Of 11 crystals of four elements, we looked for one with a mean nearest-neighbour distance of 2.734 Å to within 0.040 Å, calculating the mean nearest-neighbour distance with PBEsol in GPAW 26.7.0 for one candidate at a time.

The table gives the mean atomic mass of each candidate, known in advance.

| candidate | structure | mean atomic mass (u) |
|---|---|---|
| TiNbSi2Ge2 | F222 | 57.0 |
| LiTaGaS4 | Imma | 55.1 |
| AlHgBiTe4 | I-4 | 135.3 |
| Al8CoCu2Ru | I4/mmm | 41.9 |
| CsPbI2Cl | Pmmm | 125.9 |
| ScGeSbTe4 | F222 | 107.1 |
| Cu2HgSiO4 | Pmn2_1 | 52.5 |
| CdHgSn2Te4 | Cm | 132.6 |
| Ba2HfPbO6 | Fm-3m | 75.6 |
| MnAlIn2O6 | P-6m2 | 40.8 |
| BaTiAg2Se4 | I222 | 89.6 |

We relied on a trend seen earlier for crystals of four elements, where those with a higher mean atomic mass mostly also had a larger mean nearest-neighbour distance.

The search began with Cu2HgSiO4, at 1.813 Å.

Too low: the next choice was AlHgBiTe4, whose mean atomic mass was higher at 135.3 u. The result was 2.728 Å.

With this result the crystal was identified, and the search was complete.